To find which of 16 crystals of space group Pmn2_1 reached a minimum direct gap of 2.77 eV, within 0.20 eV, candidates were calculated singly with PBE in VASP 6.6.1. The mean nearest-neighbour distance of the candidates had been calculated before, and the values appear in the table below.

```
candidate  mean nearest-neighbour distance (Å)
Si2Ge3Sn                                2.4442
TaNbSe5                                 2.3972
RuAsP                                   2.3610
Li3VO4                                  1.8208
AlHO2                                   1.3688
SrMgF4                                  2.1438
CsClO3                                  1.8691
PbSO4                                   1.6612
Sc2SnPbO6                               2.1351
TiGeO4                                  1.9205
TaNbO5                                  1.8855
Al2SeS                                  2.3836
SnSiO4                                  1.8750
LuHO2                                   1.4713
Al2PCl                                  2.2610
Mg2SeS                                  2.4961
```

Previous calculations on crystals of space group Pmn2_1 had shown a tendency for the minimum direct gap to be smaller when the mean nearest-neighbour distance was larger. That tendency guided which candidate came next.

First came Li3VO4, and its minimum direct gap turned out to be 4.00 eV. Since the value was above the target, Sc2SnPbO6 was tried next, with a larger mean nearest-neighbour distance of 2.1351 Å. The result was 2.12 eV. Joining the last two results with a straight line suggested a mean nearest-neighbour distance near 2.0264 Å. TiGeO4, at 1.9205 Å, was the nearest remaining choice and gave 1.56 eV. With TiGeO4, the result drifted away from the target, showing that the mean nearest-neighbour distance was not the whole story. The search carried on. With the result too low, the next pick was CsClO3, whose mean nearest-neighbour distance was smaller at 1.8691 Å. It gave 5.34 eV. Too high, and the search moved to a larger mean nearest-neighbour distance, choosing TaNbO5 (1.8855 Å), which gave 2.90 eV. With that result, the search had found its crystal after five runs.